The target is a density of 3.494 g/cm³ for Mg3ZnS4 (Pm-3m), within 0.006 g/cm³, and the setting to be found is the biaxial strain in the (001) plane. All runs use PET-OMAD-S+D3(BJ) in UPET. Runs are possible at -2.25, -1.5, -0.75 and 0 % and at no other setting.

At 0 %, the first calculation gives 3.375 g/cm³.

With the result too low, the choice of the next setting follows from the fact that stretching a crystal usually lowers its density. Running -1.5 % gives 3.450 g/cm³.

The straight line through the last two points crosses the target at about -2.38 %. Running at -2.25 %, the closest available setting, gives 3.490 g/cm³.

This is within the tolerance, so the search ends here after three runs.

The following table gives each run in turn, in the same order as the calculations were done.

```
strain (%)	density (g/cm³)
0	3.375
-1.5	3.450
-2.25	3.490
```